The task is to find, among 9 crystals that contain niobium, one with a formation energy of −0.890 eV/atom ± 0.020 eV/atom. Candidates are calculated one by one with PBE+D3(BJ) in the unnamed code. Earlier calculations provide the mean nearest-neighbour distance of every candidate. The table shows them.

```
candidate,mean nearest-neighbour distance (Å)
NbCl5 (Cmcm),2.4776
TiNbSnTe6 (Cm),2.7913
NbO2 (P6_3/mmc),2.0756
Nb2W2Se7S (P3m1),2.5429
Nb2Se3S (P-6m2),2.5518
NbWS4 (P-6m2),2.4360
NbW3Te4S4 (Pm),2.5377
NbMoSe3S (P3m1),2.5199
TiNbW2Se4S4 (P-6m2),2.4903
```

In crystals that contain niobium, mean nearest-neighbour distance and formation energy mostly rise together, according to earlier results. So a larger mean nearest-neighbour distance points to a higher formation energy. This guides the choice.

The first candidate is NbMoSe3S. Its formation energy comes out at −0.819 eV/atom. Since this exceeds the target, the search moves to a smaller mean nearest-neighbour distance. TiNbW2Se4S4 has 2.4903 Å and gives −0.901 eV/atom. This is the crystal that was sought. The search ends.